Which of 16 crystals that contain copper has a longitudinal speed of sound of 4.526 km/s, within 0.100 km/s? To answer this, the longitudinal speed of sound is calculated for one candidate at a time with SevenNet-l3i5 in SevenNet.

The search is guided by the mean atomic mass, known for all candidates and given below.

| candidate | structure | mean atomic mass (u) |
|---|---|---|
| GaInCu2O4 | P-3m1 | 47 |
| Cu2GeSe3 | Cm | 73 |
| Ni3CuSn2 | P6/mmm | 80 |
| Al3Cu5 | P-6m2 | 50 |
| Al2NiCu2 | R3m | 48 |
| TlCu3O2 | R-3m | 71 |
| Co3Ni3Cu2 | P4mm | 60 |
| AlGa3Cu4O8 | P-3m1 | 39 |
| Cu6AuSn | P4/mmm | 87 |
| Ga3InCu4O8 | P-3m1 | 44 |
| FeCu3S4 | P-43m | 47 |
| CuAgCl2 | P4/mmm | 61 |
| CoCu3Pt3 | Imm2 | 119 |
| In5CuSe8 | F-43m | 91 |
| CdCuO2 | R3m | 52 |
| ZrAlCu2 | Heusler | 61 |

For crystals that contain copper, previous results indicate that the mean atomic mass and the longitudinal speed of sound tend to move in opposite directions, a higher mean atomic mass mostly accompanying a lower longitudinal speed of sound. The next candidate is chosen with this in mind.

1. Beginning with Cu6AuSn, the result is 4.060 km/s.
2. The value is too low. A crystal with a lower mean atomic mass is taken next, Ni3CuSn2 (80 u), and gives 4.566 km/s.

This crystal matches the target within the tolerance and is the one sought.